The question addressed here is which biaxial strain in the (0001) plane yields a volume per atom of 14.4 Å³ for Y3InN4 (R-3m), within 0.1 Å³. It is answered by PET-OMat-S+D3(BJ) calculations in UPET. Runs are possible at -2.4, -1.2, 0, +1.2 and +2.4 % only, and no other settings were considered.

The first calculation, at 0 %, gives 13.9 Å³. Because stretching a crystal usually gives it more volume, and the current value is too low, the search was moved to +2.4 %. There, 14.4 Å³ was obtained. This result meets the target within the tolerance. The search was accordingly concluded, two runs having been made in all.